**Finding the biaxial strain in the (010) plane that gives ZrMoO5 (Pm) the wanted density**

We look for the biaxial strain in the (010) plane at which ZrMoO5 (Pm) has a density of 4.651 g/cm³, within 0.009 g/cm³, and run CHGNet 0.3.0+D3(BJ) calculations in the chgnet package to find it. We pick the answer from -1, -0.5, 0, +0.5 and +1 %, because those are the only settings we can run.

Starting at 0 %, we obtain 4.554 g/cm³. The current value is too low. Physics tells us that stretching a crystal usually lowers its density. On that basis we pick −0.5 % next and get 4.601 g/cm³.

A straight line through the last two points meets the target at roughly −1.03 %. At −1 %, the nearest setting, we get 4.645 g/cm³. This lies within the tolerance, so the search stops here after three runs.